## Finding the biaxial strain in the (100) plane that gives YSc2In2N5 (Immm) a chosen minimum direct gap

Using PBEsol in VASP 6.6.1, we vary the biaxial strain in the (100) plane for YSc2In2N5 (Immm) until its minimum direct gap comes to 1.26 eV, within 0.02 eV. Only the settings -2, -1, 0, +1 and +2 % are available for runs.

The first run, at 0 %, gives 1.17 eV.

This is too low, and one run does not tell us which way to go. A second run at -1 % gives 1.26 eV. That is close enough to the target of 1.26 eV, and the search stops.